For GaIn3N4 (Cm), the share of In replaced by Al that gives a lattice parameter a of 12.7228 Å, within 0.0600 Å, is sought with r2SCAN calculations in the unnamed code. Available settings for runs: 0, 33.3, 66.7 and 100 %, and none in between.

At 33.3 %, the result is 12.2452 Å. That is too low, and one run does not show which way to go. A second run at 100 % gives 11.4370 Å.

The change moved the result away from the target. At 0 %, on the opposite side, it is 12.6813 Å. That meets the target: at 0 %, the result is 12.6813 Å, against 12.7228 Å, after three runs.

Table of runs, in order of execution:

| share replaced (%) | a (Å) |
|---|---|
| 33.3 | 12.2452 |
| 100 | 11.4370 |
| 0 | 12.6813 |